# In search of the right thickness of a hydrogen-capped film with (10-10) faces: the minimum direct gap of Si (P6_3/mmc)

The aim here is to find the thickness of a hydrogen-capped film with (10-10) faces at which Si (P6_3/mmc) attains a minimum direct gap of 0.962 eV, to within 0.020 eV. The answer comes from calculations with PBEsol, run in ABINIT 10.8.3. Within this study, a crystal can be computed at 6.6, 10, 13.3 and 16.6 Å only.

At 13.3 Å, the starting point, the calculation returns 0.575 eV. Because the value is below the target and its trend is not yet known, the next run is placed at 10 Å. It gives 0.706 eV. That moved in the right direction, though not sufficiently. Continuing to 6.6 Å yields 0.965 eV. The value is acceptably close to 0.962 eV, and no further runs are required.